### Searching crystals of space group Pm-3m that contain sulfur for a target mean nearest-neighbour distance

We search 9 crystals of space group Pm-3m that contain sulfur for a mean nearest-neighbour distance of 3.4076 Å within 0.0200 Å, computing one candidate at a time with PET-OMAD-S in UPET.

You start from the known mean atomic masses of the candidates, listed below.

```
candidate  mean atomic mass (u)
YPb3S4                    104.8
SrCa3S4                    42.0
Na8S3O                     24.7
Ca3PbS4                    57.0
Sc4SN3                     31.7
Mg4Te3S                    64.0
Ba4Te3S                   120.5
Sn3PbS4                    86.4
BaSr3S4                    66.1
```

Among crystals of space group Pm-3m that contain sulfur, those with a higher mean atomic mass mostly have a larger mean nearest-neighbour distance in earlier results, and this guides our choice.

You start with YPb3S4, which gives 2.8999 Å. Since the value falls short of the target, Ba4Te3S comes next, with a higher mean atomic mass of 120.5 u. It gives 3.4083 Å. That matches the target of 3.4076 Å, and the search ends after two runs.